At which strain along [001] under uniaxial stress does the density of W3MoTe2Se6 (Pmm2) come to 9.001 g/cm³, within 0.010 g/cm³? This is determined with PBE+D3(BJ) in GPAW. No settings other than -2, -1, 0, +1 and +2 % were considered in the runs.

At -1 %, the first run yields 9.175 g/cm³. So far the value is too high. 0 % is tried next, since stretching a crystal usually lowers its density. It gives 9.117 g/cm³. From the last two runs, a straight line suggests about +2.0 %. The closest setting available is +2 %, which yields 9.001 g/cm³. The target is thus met within the tolerance after three runs.